Using PW91 in GPAW 26.7.0, candidates from 14 crystals of space group R3 are calculated one after the other until one has a minimum direct gap within 0.2 eV of 1.6 eV. For the structures, a prior PBE relaxation was used. Already available for every candidate is the mean atomic mass, listed here.

| candidate | mean atomic mass (u) |
|---|---|
| HfAg2WS6 | 77 |
| AlGa3O6 | 33 |
| MgCdSn2O6 | 47 |
| Ge3Sn3N8 | 49 |
| Hf3Ge3N8 | 62 |
| LuAlGa2O6 | 44 |
| Al3GaO6 | 25 |
| KLiNb2O6 | 33 |
| LiNb2AgO6 | 40 |
| ZnPdPb2O6 | 68 |
| ZrTiZn2O6 | 37 |
| AlGaO3 | 29 |
| GaIn3O6 | 51 |
| Sc3GaO6 | 30 |

Among crystals of space group R3, a higher mean atomic mass has mostly gone with a smaller minimum direct gap in earlier results, so the choice is made with that in mind.

1. Starting with LuAlGa2O6, the result is 3.6 eV.
2. With the value too high, Hf3Ge3N8 comes next for its higher mean atomic mass of 62 u, and it gives 1.2 eV.
3. Since this falls short, a candidate with a lower mean atomic mass is chosen: GaIn3O6 (51 u), which returns 1.3 eV.
4. Too low. Next is MgCdSn2O6, which has a lower mean atomic mass (47 u), giving 1.7 eV.

Close enough to 1.6 eV. This crystal is the one, found after four runs.